### NiSi (Pnma): adjusting thickness of a film with (001) faces to reach a chosen mean nearest-neighbour distance

We determine the thickness of a film with (001) faces for which the mean nearest-neighbour distance of NiSi (Pnma) equals 2.223 Å within 0.002 Å, and we do so by running PBEsol calculations in VASP 6.6.1. Our runs are limited to the settings 5.5, 8.3, 11 and 13.8 Å.

We begin with a run at 11 Å, which gives 2.260 Å. This is too high, and one run does not show which way to move, so we make a second run at 5.5 Å. It gives 2.222 Å. This lies within the tolerance of the target, so the search ends after two runs.